**Worked exercise: searching crystals of three elements for a given minimum direct gap**

We look for a crystal with a minimum direct gap of 3.013 eV, give or take 0.200 eV, among 13 crystals of three elements. The calculations use G0W0@PBE in VASP and are done for one candidate at a time. The crystal structures used here had been relaxed beforehand with PBEsol. We already know the mean atomic mass of all candidates:

```
candidate     structure  mean atomic mass (u)
Mg2FeH6           Fm-3m                 12.28
HfCoBi     half-Heusler                148.80
In2BP3            I-4m2                 55.56
NaCoO2            P-3m1                 28.48
LiBiF6              R-3                 41.24
MgCO3              R-3c                 16.86
TiNF       half-Heusler                 26.96
TiCO4             F-43m                 20.65
SrNb2O6          P4/mmm                 41.05
Ga3AsP2           I-4m2                 57.67
GaBAs2            P-4m2                 57.59
Ga3InP4            P3m1                 55.99
RbLiS2             P3m1                 39.13
```

Earlier calculations on crystals of three elements show that the minimum direct gap mostly decreases as the mean atomic mass increases. This rule, which we apply only to crystals of three elements, guides the choice.

For the first candidate, HfCoBi, we obtain a minimum direct gap of 1.708 eV. The result is below the target. The next candidate should have a lower mean atomic mass, so we take GaBAs2 (57.59 u) and obtain 1.212 eV. Here the guide fails, since GaBAs2 moved away from the target. The mean atomic mass is only part of the story, so we keep searching. Since the value is too low, we look for a lower mean atomic mass. NaCoO2, at 28.48 u, gives 2.036 eV. Since the value is too low, we look for a lower mean atomic mass. Mg2FeH6, at 12.28 u, gives 2.949 eV. The answer is Mg2FeH6, at 2.949 eV, found after four runs.